Screening crystals that contain aluminium for a target band gap

Search among 11 crystals that contain aluminium for a band gap of 0.996 eV, tolerance 0.100 eV. Method: HSE06@PBE in GPAW, one candidate per run. All geometries come from a prior relaxation with rev-vdW-DF2. The search starts from the known mean atomic mass of each crystal, listed here.

| candidate | structure | mean atomic mass (u) |
|---|---|---|
| Al2SeS | P-6m2 | 41.2 |
| AlBP2 | Pmm2 | 24.9 |
| AlB3P4 | Pmm2 | 22.9 |
| AlBAs2 | Pmm2 | 46.9 |
| AlGa3B2N6 | Amm2 | 28.5 |
| AlB7N8 | Amm2 | 13.4 |
| Al2BN3 | Amm2 | 17.8 |
| AlBN2 | P-62m | 16.5 |
| AlB3As4 | Pmm2 | 44.9 |
| AlB3P2N2 | P3m1 | 18.7 |
| AlB3N4 | Pmm2 | 14.4 |

Earlier results on crystals that contain aluminium are used here. In that group, the band gap is mostly smaller where the mean atomic mass is higher.

Run 1 is AlB3P4. The band gap comes out at 1.340 eV.

Too high. We choose AlBP2, with a higher mean atomic mass of 24.9 u. It gives 1.048 eV.

This is the crystal in question, and the search is done.